This section describes a search among 11 crystals that contain oxygen for a volume per atom of 14.29 Å³, within a tolerance of 0.30 Å³. Each candidate was calculated in turn with AM05 as implemented in VASP.

The table below lists the mean atomic mass of each candidate, which is already known.

```
candidate,structure,mean atomic mass (u)
LaLuAl2O6,I-42m,46
ZrHfO4,P-4m2,56
Zr5TiO6,P-6,50
In2CO,P3m1,64
K2PbO3,Cmcm,56
Zr3HfO8,P-4m2,48
MgO2,Pa-3,19
CaTiO3,cubic perovskite,27
NaHO,Cmcm,13
NbInPb2O6,Amm2,72
ScAlO3,R3c,24
```

The choice is guided by earlier results for crystals that contain oxygen: those with a higher mean atomic mass mostly also have a larger volume per atom. The search begins with CaTiO3. Its volume per atom is 11.42 Å³. This is too low, so the next candidate should have a higher mean atomic mass. We chose LaLuAl2O6, with a mean atomic mass of 46 u, which gives 10.28 Å³. For LaLuAl2O6, the value moved away from the target instead of toward it. Clearly the mean atomic mass is not the only factor, but the search goes on. Since the result is too low, we moved to a higher mean atomic mass and calculated NbInPb2O6 (72 u), obtaining 14.48 Å³. This crystal therefore meets the requirement, and no further candidates need to be calculated.